Finding the biaxial strain in the (001) plane that gives Cu2Ag3Au3 (P-4m2) its target density

At which biaxial strain in the (001) plane does the density of Cu2Ag3Au3 (P-4m2) hit 12.828 g/cm³, within 0.020 g/cm³? We find out by running MACE-MPA-0 calculations in MACE. We can run the calculations at -3, -1.5, 0, +1.5 and +3 % and at no other settings.

At 0 %, the first result is 13.008 g/cm³. So far the result is too high. We know that stretching a crystal usually lowers its density, so that points to +1.5 % as the next setting. It gives 12.912 g/cm³. The straight line through the two most recent runs hits the target around +2.8 %. At +3 %, the nearest available setting, we get 12.838 g/cm³. That result is within the tolerance, which wraps up the search after three runs.